Among 11 crystals of space group P6_3/mmc, I looked for a c-axis Drude plasma energy of 7.6 eV to within 0.2 eV, calculating one candidate at a time with PBEsol in the unnamed code. Before choosing, it helps to look at the volume per atom of the candidates, which earlier calculations have already supplied. The table below gathers them.

\begin{tabular}{lr}
\hline
candidate & volume per atom (Å³) \\
\hline
Ti2Ga & 15.57 \\
Ti2Al & 16.09 \\
SrIn2 & 28.63 \\
IrB2 & 9.39 \\
SrZnSi & 23.11 \\
LiAgGe & 16.35 \\
YZnSn & 21.72 \\
Sc2Al & 20.67 \\
Sc2Ge & 18.97 \\
Ti2In & 17.89 \\
LaCuSi & 20.71 \\
\hline
\end{tabular}

Among crystals of space group P6_3/mmc, earlier results suggest that a larger volume per atom mostly goes with a lower c-axis Drude plasma energy. That gave me a way to choose.

The search opens with YZnSn, whose c-axis Drude plasma energy turns out to be 4.8 eV. That is too low, so next comes a crystal with a smaller volume per atom: Ti2Ga, with 15.57 Å³. It gives 4.9 eV. Since the value is too low, I chose IrB2, with a volume per atom of 9.39 Å³, which is smaller. The result is 7.5 eV. That value is what I was looking for, so the search ends with this crystal.